## Setting the share of Ba replaced by Sr so that Ba3Nb2O8 (R-3m) has the required density

We seek the share of Ba replaced by Sr at which Ba3Nb2O8 (R-3m) has a density of 5.09 g/cm³ (tolerance 0.03 g/cm³). The density is calculated with r2SCAN, using VASP 6.6.1. We may carry out runs at 0, 33.3, 66.7 and 100 % and at no intermediate or additional settings.

Run 1 at 66.7 %: 4.88 g/cm³. This is too low, and one run does not show which way to go, so a second run is made at 33.3 %. It gives 5.08 g/cm³. That is close enough to the target, so we stop here.